**Finding a volume per atom match among crystals of space group P6/mmm**

Search across 12 crystals of space group P6/mmm. Target volume per atom: 10.31 Å³ ± 0.60 Å³. Each candidate is run with PBE in SIESTA.

Candidates with their known mean atomic mass:

```
candidate  mean atomic mass (u)
ScB2                         22
TiB2                         23
BaPd5                       112
LaPt5                       186
MoB2                         39
LuB2                         66
Ta                          181
LaPd2                       117
LaGa2                        93
BaPt5                       185
Nb                           93
NaCu2                        50
```

For crystals of space group P6/mmm, a higher mean atomic mass has mostly gone with a larger volume per atom in earlier results. That trend steers the selection.

First candidate: LaGa2. Volume per atom: 24.30 Å³.

This is too high, so a crystal with a lower mean atomic mass comes next: ScB2, whose mean atomic mass is 22 u. It gives 10.05 Å³.

The result is close enough to 10.31 Å³, so this crystal is the one. Search finished.